Aim of this experiment: find, among 10 crystals that contain calcium, one with a band gap of 2.23 eV (tolerance 0.10 eV). Method: PBE in Quantum ESPRESSO, one candidate after the other. For each candidate, the formation energy is known from previous calculations, as listed here.

```
candidate   structure  formation energy (eV/atom)
CaZrS3            R32                       -1.73
Ba4CaO5        I4/mmm                       -2.53
BaCaTi2O6        Pmm2                       -3.10
Sr2CaZr2O7       I4mm                       -3.16
CaMgAsI          Pmm2                       -0.92
CaZrAl2O6       I-42m                       -3.01
CaMgAsCl         Pmm2                       -1.26
CaV4Cu3O12       Im-3                       -1.94
CaZrCo10       P6/mmm                        0.00
Ba2CaOsO6       Fm-3m                       -2.29
```

Among crystals that contain calcium, a higher formation energy mostly goes with a smaller band gap, as earlier results show. We use this to choose which candidate to calculate.

The first calculation, for CaZrS3, gives 1.49 eV.

The value falls short of the target. A candidate with a lower formation energy is Ba2CaOsO6 (-2.29 eV/atom), and its result is 0.00 eV.

Contrary to the rule of thumb, Ba2CaOsO6 took us further from the target. The formation energy evidently does not decide everything, and the search goes on. Since we are below the target, we move to a lower formation energy. Sr2CaZr2O7, at -3.16 eV/atom, gives 3.16 eV.

A straight line through the last two results puts the target at a formation energy of about -2.90 eV/atom. Of the remaining candidates, CaZrAl2O6 (-3.01 eV/atom) comes nearest. It gives 2.76 eV.

The result is above the target. We therefore choose a candidate with a higher formation energy, namely Ba4CaO5 (-2.53 eV/atom), and obtain 2.20 eV.

This crystal is therefore the one we were looking for, and the search ends after five runs.